This search covers 8 crystals that contain ruthenium. It looks for an elastic constant C33 of 311.3 GPa, within 10.0 GPa. Each run is a MACE-MPA-0 calculation in MACE 0.3.16 for a single candidate.

Input data: the mean nearest-neighbour distance of each candidate, from earlier calculations.

```
candidate	structure	mean nearest-neighbour distance (Å)
NiRu5	P-6m2	2.618
Co2PtRuSi8	P4/mmm	2.350
RuBiO3	R3c	2.142
KBa3Ru2O9	P6_3/mmc	2.169
Co3Ir2Ru	P3m1	2.535
TiRu6Mo	P-6m2	2.695
Co3IrRu	I4mm	2.532
CoRuMo2	P4/mmm	2.660
```

For crystals that contain ruthenium, earlier results link the mean nearest-neighbour distance to the elastic constant C33. A larger mean nearest-neighbour distance mostly means a higher elastic constant C33. Candidates are chosen accordingly.

Run 1: TiRu6Mo. Result: 462.7 GPa.

The last result is too high. A crystal with a smaller mean nearest-neighbour distance is next. This is Co3IrRu, with a mean nearest-neighbour distance of 2.532 Å. It gives 310.6 GPa.

This crystal matches the target of 311.3 GPa. The search is complete after two runs.